**Finding the strain along [001] under uniaxial stress that gives Cd2Hg2TeSeS2 (Pm) the wanted volume per atom**

Here the target is a volume per atom of 28.980 Å³ for Cd2Hg2TeSeS2 (Pm), within 0.007 Å³, and the quantity we vary is the strain along [001] under uniaxial stress. Calculations are done with MACE-MPA-0+D3(BJ) in MACE 0.3.16. Keep in mind that calculations are available only at 0, +0.8, +1.6 and +2.4 %, so the answer has to be one of these settings.

At 0 %, the first calculation yields 28.851 Å³. So far the result is too low. Recall that stretching a crystal usually gives it more volume. Following that, we try +0.8 % next and obtain 28.900 Å³.

Drawing a straight line through the last two results, we expect the target at about +2.11 %. The nearest setting we can use is +2.4 %, and it gives 28.981 Å³. That is close enough to the target of 28.980 Å³, and the search ends after three runs.

The following table gathers every run from the steps above, in the order they were made.

| strain (%) | volume per atom (Å³) |
|---|---|
| 0 | 28.851 |
| 0.8 | 28.900 |
| 2.4 | 28.981 |